**Elastic constant C11 of AlN (wurtzite) as a function of pressure**

For AlN (wurtzite), the aim is an elastic constant C11 of 403.8 GPa within 1.0 GPa, reached by varying the pressure. The runs use PBEsol in Quantum ESPRESSO. Calculations are available only at the settings 0, 1.5, 3, 4.5 and 6 GPa.

Starting at 0 GPa, the calculation returns 379.9 GPa.
The value from the first run, made at the end of the available range, is too low. The search accordingly moves to the settings that remain on one side, beginning with 1.5 GPa, which gives 386.2 GPa.
A straight line through the last two runs reaches the target at about 5.7 GPa. The nearest available setting is 6 GPa, which gives 404.2 GPa.
The result therefore matches the target of 403.8 GPa within the tolerance, and no further runs are needed.